The aim was to identify which of 9 films with (11-20) faces had an ionisation energy of 5.61 eV within 0.06 eV. Candidates were calculated one after the other with AM05 in SIESTA 5.4.2. Earlier calculations had provided the band gap for every candidate, as summarised in the following table.

```
candidate            crystal structure                    film  band gap (eV)
ZnCd2SeS2(11-20)                  P3m1                   8.3 Å            2.0
NaBiSeS(11-20)                     R3m                   6.1 Å            0.7
Zn3Cd2S5(11-20)                    R3m                   3.9 Å            2.9
Hg2TeS(11-20)                      R3m                   6.6 Å            1.2
CdHgTeSe(11-20)                    R3m                   8.9 Å            1.1
GaIn2Sb3(11-20)                   P3m1                   9.0 Å            0.8
ZnTe(11-20)                   wurtzite                   6.4 Å            2.3
Cd3Hg3Te2Se4(11-20)                  –  7 Å, Se at the surface            1.0
Cd2Si2SbP3(11-20)                    –  8 Å, Sb at the surface            0.4
```

For films with (11-20) faces, earlier results indicated that the ionisation energy was mostly higher when the band gap was larger. The choice of candidates followed this trend.

For GaIn2Sb3(11-20), calculated first, the ionisation energy came out as 4.44 eV. This result was too low, so a crystal with a larger band gap was taken next: ZnTe(11-20), with 2.3 eV, gave 5.36 eV. A linear estimate from the last two results indicated a band gap of about 2.7 eV. The nearest remaining candidate, Zn3Cd2S5(11-20) (2.9 eV), yielded 6.19 eV. The interval from 2.3 eV to 2.9 eV in band gap was indicated by the results and the search rule as the location of the wanted crystal. No untried candidate lay within it, so the search was closed. The closest computed value was that of ZnTe(11-20), 5.36 eV.